Fe6CoPt (P4/mmm): finding the biaxial strain in the (001) plane that gives the wanted density

I looked for the biaxial strain in the (001) plane that gives Fe6CoPt (P4/mmm) a density of 10.673 g/cm³, allowing 0.005 g/cm³ either way. The calculations use EAM in LAMMPS. The available runs cover -0.5, 0, +0.5 and +1 % and nothing in between.

I start at 0 % and get 10.636 g/cm³.

At this point the value was too low, and it is known that stretching a crystal usually lowers its density. Following that, I tried -0.5 %, which gave 10.670 g/cm³.

That is close enough, so no further runs were needed.